The question was at which strain along [001] under uniaxial stress the transverse strain of PdPtSiGe (Pm) reached 0.92 %, within 0.09 %. It was answered with SevenNet-l3i5 calculations in SevenNet 0.13.0. Runs were available for -2, -1, +1 and +2 %, and only for these.

The run at +2 % came first and yielded -0.83 %. -1 % was run next and gave 0.46 %. It lay on the side indicated by physics, since a crystal that is stretched in one direction usually shrinks across it and the value so far had been too low. From the last two runs, a linear estimate placed the target near -2.1 %. Since -2 % was the closest available setting, it was used, giving 0.91 %. The result lay within the tolerance of the target, so no further runs were made.